This search looks for a crystal with a maximum zone-centre phonon frequency without LO shift of 203.0 cm⁻¹, within 4.0 cm⁻¹, among 8 crystals of space group F-43m that contain tin. Each candidate is calculated separately with r2SCAN as implemented in GPAW. For each candidate, the mean nearest-neighbour distance from earlier calculations is given in the following table.

| candidate | mean nearest-neighbour distance (Å) |
|---|---|
| LiCdAuSn | 2.9225 |
| LiInPtSn | 2.8662 |
| Li2AgSn | 2.8379 |
| Li2CuSn | 2.7168 |
| LiMgPtSn | 2.7934 |
| Li2AuSn | 2.8122 |
| LiMgAgSn | 2.8964 |
| Sc2CuSn | 2.9572 |

Within crystals of space group F-43m that contain tin, earlier results associate a larger mean nearest-neighbour distance mostly with a lower maximum zone-centre phonon frequency without LO shift, which guides the choice.

Starting with LiMgPtSn, the calculated maximum zone-centre phonon frequency without LO shift is 343.6 cm⁻¹. The result is too high. The next candidate therefore has a larger mean nearest-neighbour distance: Sc2CuSn, at 2.9572 Å, which gives 200.6 cm⁻¹. With this result the target of 203.0 cm⁻¹ is met within the tolerance, and the search among the crystals ends here.